## Effective hole mass among crystals of space group P1

Problem: which of 10 crystals of space group P1 has an effective hole mass of 0.473 mₑ, to within 0.040 mₑ? We calculate the effective hole mass with r2SCAN in VASP 6.6.1, one candidate at a time.

The table below lists the band gap for each candidate, taken from earlier calculations.

```
candidate       band gap (eV)
Cd4TeSeS2                0.95
ZnCd4HgSe5S              0.89
Zn12Te10SeS              1.69
Mg3ZnSi2Ge2N8            3.69
Li4AlGa3O8               4.36
Al5Ga3In4As6P6           1.09
Li4Mg2Sn2SeS7            2.93
Li2AlGaTe2Se2            2.54
ZnCd2HgS4                1.19
In2CdSe3S                1.55
```

Earlier results for crystals of space group P1 show that those with a larger band gap mostly have a larger effective hole mass. We use this to decide which candidate to try next.

1. Our first candidate, ZnCd4HgSe5S, gives 0.235 mₑ.
2. With the value too low, the next choice is In2CdSe3S, which has a larger band gap of 1.55 eV and gives 0.375 mₑ.
3. A straight line through the last two results puts the target at a band gap of about 2.01 eV. Of the crystals left, Zn12Te10SeS comes nearest (1.69 eV), and it gives 0.285 mₑ.
4. This is a step in the wrong direction: Zn12Te10SeS moved away from the target even though the band gap suggested otherwise. We carry on. With the value too low, the next choice is Li2AlGaTe2Se2, which has a larger band gap of 2.54 eV and gives 0.472 mₑ.

That makes it the crystal we set out to find.